**Which of the crystals of three elements meets a target basal-plane phonon-limited resistivity at 300 K**

This search uses r2SCAN in the unnamed code to calculate the basal-plane phonon-limited resistivity at 300 K of 9 crystals of three elements, one at a time, until one comes to 21.69 μΩ cm within 0.60 μΩ cm. Each candidate's Drude plasma energy is available from earlier work, summarised here:

| candidate | structure | Drude plasma energy (eV) |
|---|---|---|
| Al2SbP | R-3m | 6.41 |
| NiIrGe | P4/nmm | 3.67 |
| YZrN2 | R-3m | 6.15 |
| TaNbN2 | P-3m1 | 4.52 |
| Ti3AlCu2 | P4/mmm | 4.28 |
| AlCuRh2 | P4/mmm | 4.87 |
| ZrTa2C3 | P-3m1 | 6.26 |
| Zr2GaSb3 | P-4m2 | 3.87 |
| InCuPd2 | P4/mmm | 5.06 |

Previous results for crystals of three elements point to a simple pattern. Where the Drude plasma energy is higher, the basal-plane phonon-limited resistivity at 300 K is mostly lower, and the search follows that.

The search opens with Al2SbP, and the result is 19.40 μΩ cm. That is too low, so a crystal with a lower Drude plasma energy is next: ZrTa2C3, whose Drude plasma energy is 6.26 eV. It gives 21.39 μΩ cm. That matches 21.69 μΩ cm closely enough, so this crystal is the one.